The question is which of these 14 crystals that contain phosphorus has a density of 4.655 g/cm³, within 0.080 g/cm³. The density is calculated with PBEsol in CP2K, one candidate at a time.

The mean atomic mass is already known for every candidate and is listed below.

| candidate | structure | mean atomic mass (u) |
|---|---|---|
| BaMgAg2P2O8 | P-3m1 | 40.5 |
| AlIn3SbAsP2 | Pmm2 | 78.8 |
| In6SbAsP2N2 | P3m1 | 81.3 |
| Ga4SbAs2P | Pm | 72.7 |
| Al2InAs2P | P3m1 | 58.3 |
| Al2GaInAs3P | Amm2 | 61.8 |
| GaP | Pa-3 | 50.3 |
| Ga2AsP | P-4m2 | 61.3 |
| Al8In2As5P5 | Cm | 48.7 |
| AlIn4As2P3 | R3m | 72.9 |
| Al4In2Sb4AsP | Cm | 77.5 |
| Al8In2Sb5P5 | Cm | 60.5 |
| YPb2PS6 | Fm-3m | 72.7 |
| Al4PN3 | Pm | 22.6 |

For crystals that contain phosphorus, earlier results link a higher mean atomic mass to a higher density in most cases. This is used to pick the next candidate. The search begins with GaP, which gives 4.479 g/cm³. That is too low, so the next pick has a higher mean atomic mass: Al2InAs2P, with 58.3 u. It gives 4.001 g/cm³. Al2InAs2P broke the rule of thumb and moved the result away from the target, so more than the mean atomic mass is involved. The search continues. Since the value falls short, a candidate with a higher mean atomic mass comes next. That is AlIn4As2P3 (72.9 u), which gives 4.684 g/cm³. That is within the tolerance, so this crystal is the one being looked for.